Setting the share of Sn replaced by Pb to reach a wanted formation energy for Si8GeSn3 (Cm)

Let us find the share of Sn replaced by Pb at which Si8GeSn3 (Cm) reaches a formation energy of 0.137 eV/atom, to within 0.009 eV/atom. We try settings one at a time, calculating each with SIESTA at the PBE level. For this exercise, a calculation can be done at 0, 33.3, 66.7 and 100 %, but not in between or beyond these values.

Our first try is at 100 %, and it comes out at 0.318 eV/atom. We began at one end of the range and got a value above the target. The search can only continue in one direction now. Trying 66.7 % gives 0.260 eV/atom. Still short of the target after a step in the right direction. We try 33.3 %, further on, and get 0.197 eV/atom. Using a linear estimate through the last two points gives about 1 %. The nearest setting is 0 %, and there the value is 0.136 eV/atom. We are within the tolerance now, and the search stops.